Among 13 crystals that contain nitrogen, the aim was to find one with a density of 4.965 g/cm³, within 0.200 g/cm³. Each candidate was calculated separately with r2SCAN in VASP.

The known mean atomic mass of the candidates is listed in the next table.

```
candidate           mean atomic mass (u)
ZrTi3NbN5 (I4mm)                    39.8
TaWCN (P3m1)                        97.7
MgZrN2 (P3m1)                       35.9
Zr2TaC2N (I4/mmm)                   66.9
GaInBN3 (Imm2)                      39.6
Zr3Si3N8 (P-6)                      33.6
Hf2Ti2NbC4N (Imm2)                  60.8
Sc4C3N (Pm-3m)                      28.7
Sc2AlIn2N5 (R3m)                    41.7
Zr4CN3 (Pm-3m)                      52.4
Ti8Mo4CN3 (P-3m1)                   51.3
Y2TaN3O (Immm)                      59.5
Sc3AlN4 (P2/m)                      27.2
```

Earlier results for crystals that contain nitrogen showed that those with a higher mean atomic mass mostly had a higher density, and this was used to guide the choice of candidates.

The first calculation was for ZrTi3NbN5, and the result was 6.361 g/cm³.

Because the result was too high, the search turned to a lower mean atomic mass. Sc4C3N, with a mean atomic mass of 28.7 u, gave 3.813 g/cm³.

A linear estimate from the last two results placed the target at a mean atomic mass of about 33.7 u. The nearest candidate left was Zr3Si3N8 (33.6 u), which gave 4.095 g/cm³.

To bring the value up, a candidate with a higher mean atomic mass was needed. The choice was GaInBN3, at 39.6 u, and its result was 6.237 g/cm³.

A linear estimate based on the last two results gave a mean atomic mass of about 36.0 u. The closest remaining candidate, MgZrN2 at 35.9 u, gave 4.695 g/cm³.

The search was stopped because no untried candidate had a mean atomic mass between 35.9 u and 39.6 u, which was the range where the results and the search rule placed the wanted crystal. The nearest value found was 4.695 g/cm³, for MgZrN2.